There are 10 crystals that contain germanium to choose from. The target is a minimum direct gap of 0.772 eV, with a tolerance of 0.070 eV. The candidates are calculated one after another with revPBE in GPAW. Before these calculations, all structures were relaxed with rev-vdW-DF2. Each candidate has a known mean atomic mass. These values are given below.

| candidate | structure | mean atomic mass (u) |
|---|---|---|
| ScGe2SbS5 | P3m1 | 52.48 |
| Ge2Sb2Te5 | P-3m1 | 114.09 |
| Sc2Ge2Te5 | P-3m1 | 97.02 |
| ScGe2SbTe5 | P3m1 | 105.55 |
| GeSe | Pnma | 75.80 |
| Ge2SbAsTe5 | P3m1 | 108.88 |
| GeS | Pnma | 52.34 |
| GeSnO2 | Cmc2_1 | 55.83 |
| Ge8Se7S | Pm | 72.87 |
| ZnGeO2 | Cmc2_1 | 42.50 |

We use a trend to guide the search. For crystals that contain germanium, earlier results link a higher mean atomic mass to a smaller minimum direct gap in most cases.

The search begins with GeSe. Its minimum direct gap is 0.916 eV. This result is too high. So the next candidate should have a higher mean atomic mass. I chose Sc2Ge2Te5, with a mean atomic mass of 97.02 u. It gives 0.770 eV. This crystal meets the target. No further candidates need to be checked.